Let's find, for BaSr2Ti3O9 (P-3m1), the biaxial strain in the (0001) plane at which the volume per atom is 12.436 Å³, allowing 0.010 Å³ either way. The calculations are done with r2SCAN in VASP. Here the choice is fixed in advance: a run is possible at -0.5, 0, +0.5 and +1 % and at no other setting.

First we try -0.5 %, which gives 12.168 Å³. We are too low at this point. The physics helps here: stretching a crystal usually gives it more volume. So we move to +0.5 %, and that gives 12.342 Å³. Drawing a straight line through these two points, the target falls at roughly +1.04 %. We go to +1 %, the closest setting we can use, and get 12.430 Å³. Here the result is inside the tolerance, and the search is done after three runs.